This search covers 9 crystals that contain tantalum. The target is a volume per atom of 19.97 Å³, within 0.40 Å³, calculated with PBE in the unnamed code for one candidate at a time. The following table lists the mean atomic mass of each candidate, which is already known.

| candidate | mean atomic mass (u) |
|---|---|
| ZrTa3 (P6_3/mmc) | 158.52 |
| TiTa3N4 (P-6m2) | 80.84 |
| ZrTaSiBiO8 (P1) | 53.10 |
| TaSiH4 (F-43m) | 35.51 |
| TaH (Pnma) | 90.98 |
| Hf2TaN2 (P6/mmm) | 113.19 |
| Ta3H2 (R-3c) | 108.97 |
| Ta2Ga (I4/mmm) | 143.87 |
| TaF4 (Pbam) | 51.39 |

Among crystals that contain tantalum, a higher mean atomic mass has in earlier results mostly gone with a larger volume per atom. The search makes use of this. The calculation for TaH, the first candidate, gives a volume per atom of 10.33 Å³. As the value is below the target, ZrTa3 is tried next, having a higher mean atomic mass (158.52 u). It yields 20.61 Å³. From a straight line through the last two points, a mean atomic mass of about 154.32 u is expected to meet the target. Ta2Ga comes closest at 143.87 u and gives 17.30 Å³. Status: no match. Wanted mean atomic mass: between 143.87 u and 158.52 u, as inferred from the results so far and the search rule. Untried candidates in that range: none. Closest result: ZrTa3, 20.61 Å³.